### Search over biaxial strain in the (0001) plane for a wanted in-plane stress of Bi2Te3 (R-3m)

The question addressed is which biaxial strain in the (0001) plane gives Bi2Te3 (R-3m) an in-plane stress of 0.8 GPa to within 0.1 GPa. The answer comes from a series of PET-OMat-S+D3(BJ) calculations in UPET 0.3.1. Calculations are limited to a fixed set of settings, namely -1.5, -0.75, +0.75 and +1.5 %.

At -1.5 %, the starting point, the result is -0.7 GPa. It is known that more stretching needs more tensile stress. With the value so far too low, the workflow continues on the side this indicates and calculates -0.75 %, which yields -0.3 GPa. A linear estimate based on the last two runs gives about +1.31 %, and the run at the nearest available setting, +1.5 %, results in 0.8 GPa. With this, the target of 0.8 GPa is met within the tolerance, and no further runs are needed.